Target: density of SrMgSe2 (R-3m) equal to 4.533 g/cm³, tolerance 0.008 g/cm³. Variable: biaxial strain in the (0001) plane. Method: PET-OMat-S+D3(BJ). Program: UPET. Runs are available only at the following settings: -1.5, -0.75, 0, +0.75 and +1.5 %.

Starting at -1.5 %, the result is 4.625 g/cm³.

As stretching a crystal usually lowers its density, a value that is too high indicates on which side to continue. The next run uses 0 % and yields 4.538 g/cm³.

This meets the target within the tolerance, which concludes the search.